**Finding a crystal with a chosen Debye temperature among crystals that contain cobalt**

Out of 11 crystals that contain cobalt, the goal is one with a Debye temperature of 499.0 K, within 10.0 K. Candidates are calculated one after another with PET-OMat-S in UPET 0.3.1.

Earlier calculations give the following volumes per atom for the candidates:

| candidate | structure | volume per atom (Å³) |
|---|---|---|
| Mn2CoNi | Pmm2 | 10.595 |
| HfCo6SiGe5 | P6mm | 13.002 |
| Co2PdIrSi4 | Pm | 13.179 |
| CrCo2 | I4/mmm | 10.724 |
| CoCu2AuSn4 | P3m1 | 19.651 |
| Co2Ni2PdPt3 | Amm2 | 13.334 |
| Ga2Co | P4/mmm | 14.646 |
| AlFe2Co4Ge | P4/nmm | 11.669 |
| Co5RuW2 | Amm2 | 12.057 |
| CeCoRu | Imma | 16.397 |
| Co2Ni3Ru3 | P-4m2 | 11.974 |

What helps in picking candidates is that, for crystals that contain cobalt, earlier results mostly pair a larger volume per atom with a lower Debye temperature. I started with Co2Ni3Ru3, which gives 454.6 K. That is too low, so the next candidate should have a smaller volume per atom: Mn2CoNi, with 10.595 Å³. It gives 494.4 K. So this crystal is the one, found after two runs.